To find out at which pressure the lattice parameter a of PbSe (rock salt) equals 6.036 Å to within 0.007 Å, a series of r2SCAN calculations was run in GPAW. Only the settings 0, 1, 2 and 4 GPa were available for the runs.

The search begins at 2 GPa, where the result is 6.097 Å.

Physics gives a clear hint here: pressure usually shortens the lattice parameters. With the value too high, the next setting to try was 4 GPa, and it produced 6.034 Å. Since this result lies within the tolerance, the search was complete after two runs.